For NbFeSb (half-Heusler), the question is what share of Fe replaced by Ru gives a Poisson's ratio of 0.322, within 0.002. Runs at different settings were calculated in VASP with PBEsol. It should be kept in mind that runs are possible only at 0, 25, 50, 75 and 100 %.

The first run, at 50 %, gives 0.316. The result lies below the target, but with only one run it is not clear which way to move. A second run at 100 % gives 0.330. From the last two runs, a straight line would reach the target near 71 %. Since the nearest available setting is 75 %, the next run uses it and gives 0.323. This meets the target of 0.322 within the tolerance, and the search ends.